At what pressure does the lattice parameter b of Li4Cd2GeSnS8 (Pm) come to 7.8649 Å, within 0.0040 Å? The runs below, done with r2SCAN in the unnamed plane-wave code, answer this. I should say that runs are possible at 0, 0.5, 1 and 2 GPa and at nothing in between.

At 0 GPa, the first calculation gave 7.8872 Å. Up to now the value is too high. It is known that pressure usually shortens the lattice parameters. Following that, the search moves on to 0.5 GPa, where the result is 7.8654 Å. That meets the target within the tolerance, so there was no need to go further. In all, the search used two runs.